This part of the work searches over share of Ga replaced by Sc for GaN (wurtzite) until its volume per atom matches 13.16 Å³ to within 0.09 Å³, using PBEsol calculations in the unnamed code. We can carry out the calculations at 0, 33.3, 66.7, 83.3 and 100 %, and at no other settings.

Starting from 33.3 %, we get 12.22 Å³. Too low so far. To see which way the value moves, we ran a second point at 83.3 % and got 12.78 Å³. We are heading the right way and need to go further, so the next run is at 100 %. It comes out at 13.14 Å³. We are now within the tolerance of the target, so no further runs are needed. In total the search took three runs.

Below is the complete list of runs, kept in the order they were made.

| share replaced (%) | volume per atom (Å³) |
|---|---|
| 33.3 | 12.22 |
| 83.3 | 12.78 |
| 100 | 13.14 |